# The gap between filled and empty levels of InS (sheet) as a function of share of S replaced by P, and where it hits the target

We look for the share of S replaced by P that brings the gap between filled and empty levels of InS (sheet) to 0.006 eV, within 0.010 eV, calculating each setting with PBEsol in GPAW. Only the settings 0, 5.56, 12.5 and 25 % are available, so the search is limited to these values.

Run one is at 5.56 %. It gives 0.270 eV. That is too high. One run does not show which way to go, so a second run follows at 0 %. It gives 1.940 eV.

Since the step went the wrong way, we run at 25 % on the opposite side and get 0.000 eV. This meets the target of 0.006 eV within the tolerance. The search is complete.